The search is for one of 9 crystals of three elements with a density of states near the Fermi level of 0.610 states/eV per atom, give or take 0.020 states/eV per atom. Each candidate is calculated in turn with RPBE in VASP 6.6.1. The structures themselves were not relaxed in these calculations. That step had been done earlier with LDA.

What we already know is the mean atomic mass of each crystal:

```
candidate,structure,mean atomic mass (u)
LaPd2As2,I4/mmm,100.32
NiCu3As2,P-4m2,66.53
BaFe2S4,I4/m,53.89
WSiGe,Cmmm,94.85
TiMo3N4,P-3m1,48.97
VBC,P-6m2,24.59
TaVF,Cm,83.63
TaNb2N3,P-6m2,68.13
Si2Pb3C,I-4m2,114.96
```

Previous results give us a rule of thumb for crystals of three elements. When their mean atomic mass is higher, their density of states near the Fermi level is mostly lower, and this guides the choice.

We start with LaPd2As2, which comes out at 0.306 states/eV per atom. That is too low, so the next pick has a lower mean atomic mass: BaFe2S4, at 53.89 u. It gives 0.624 states/eV per atom. That settles it: this crystal is the one we were after.